**Setting the biaxial strain in the (0001) plane for a target mean nearest-neighbour distance in ZnBeTeSe (P3m1)**

Calculations with PBEsol in ABINIT 10.8.3 are used to find the biaxial strain in the (0001) plane at which the mean nearest-neighbour distance of ZnBeTeSe (P3m1) comes to 2.3180 Å, within 0.0007 Å. The available runs cover -1.5, -1, -0.5 and 0 % and nothing in between.

The first run, at 0 %, gives 2.3315 Å. So far the result is too high, and stretching a crystal usually moves its atoms apart. That points the search toward −1 %, where the value becomes 2.3225 Å. Drawing a straight line through the last two points puts the target near −1.50 %. The closest setting we can use is −1.5 %, and it yields 2.3176 Å. With the target reached within the tolerance, no further runs are needed. In total the search took three runs.

All of the runs discussed above are gathered here in the order they were performed.

```
strain (%)	mean nearest-neighbour distance (Å)
0	2.3315
-1	2.3225
-1.5	2.3176
```